The question for YAlO3 (R32) is this: at which strain along [1-100] under uniaxial stress does its volume per atom come to 11.399 Å³, within 0.006 Å³? Calculations with PBEsol in the unnamed code will tell us. Here the choice is limited: a run can be performed at -1.2, 0, +1.2 and +2.4 %, and at no other setting.

The search opens with a run at 0 %, which gives 11.314 Å³. To correct a value that is too low, we use the fact that stretching a crystal usually gives it more volume. It points to +1.2 % as the next setting, for which we find 11.355 Å³. A straight line through the last two runs reaches the target at about +2.5 %. The nearest available setting is +2.4 %, which gives 11.397 Å³. The result therefore lies close enough to the target of 11.399 Å³, and we stop after three runs.